Our task is to find the strain along [001] under uniaxial stress for which the band gap of BP (zinc blende) comes to 2.732 eV, allowing a deviation of 0.030 eV. The calculations are done with SCAN0 in VASP. Keep in mind that the search is limited to the settings -2.4, -1.6, -0.8 and 0 %, because runs can only be carried out at these.

To start, we try 0 %, which gives 2.833 eV. We started at the edge of the range of settings. That result was too high, which left only the settings on one side as candidates. Of these, -0.8 % came next, with a result of 2.671 eV. The search ends without a setting that meets the target. The target of 2.732 eV lies between the results for -0.8 % and 0 %, which are neighbouring settings, but neither result is within the tolerance. The closer of the two is -0.8 %, with 2.671 eV. A straight line between the two results reaches the target at about -0.50 %.